The lattice parameter a of ZnHgSeS (P3m1) was calculated with GPAW at the PBE level for several values of the share of S replaced by Te, until a value of 4.2383 Å was reached within 0.0100 Å. Only the settings 0, 33.3, 66.7 and 100 % could be sampled in the calculations.

A first run at 33.3 % gave 4.2054 Å. As the result fell short of the target and one run does not indicate the direction, a second calculation was performed at 66.7 %, yielding 4.2785 Å. Although the target of 4.2383 Å is bracketed by the results for the neighbouring settings 33.3 % and 66.7 %, both deviate from it by more than the tolerance. The best agreement is found for 33.3 %, with 4.2054 Å. By linear interpolation, the target would be reached at roughly 48 %.